Which of 14 crystals that contain lead has an elastic constant C44 of 80.13 GPa, within 3.00 GPa? The elastic constant C44 is calculated with MACE-MPA-0 in MACE 0.3.16, one candidate at a time.

Candidates and their formation energy, known from earlier calculations:

| candidate | formation energy (eV/atom) |
|---|---|
| LaTiPb (P6_3/mmc) | -0.10 |
| LiAu2Sn2Pb (R3m) | -0.26 |
| Pt4GePb (P-6m2) | -0.07 |
| ZrTi2Pb3O9 (P4mm) | -2.50 |
| Ge3Sn2Pb3 (P3m1) | 0.22 |
| Cu4PbP10 (R3m) | -0.10 |
| Ge5Pb2C (P3m1) | 0.54 |
| Ba2NbPbO6 (P4/mmm) | -2.44 |
| Zr7Pb2O16 (R-3) | -3.15 |
| CaTa2Pb2 (P4/nmm) | 0.62 |
| SrTi2PbO6 (Fm-3m) | -2.88 |
| TiTaPb2O6 (Fm-3m) | -2.35 |
| SrMnPb2 (I4/mmm) | -0.02 |
| NbSnPb2O6 (P4/mmm) | -1.80 |

The choice is guided by earlier results for crystals that contain lead: where the formation energy is higher, the elastic constant C44 is mostly lower. The search starts with Pt4GePb, which gives 1.35 GPa. Too low, so next is Zr7Pb2O16, with its lower formation energy (-3.15 eV/atom). It comes out at 78.53 GPa. This is the crystal the search was for, and no further candidate is checked.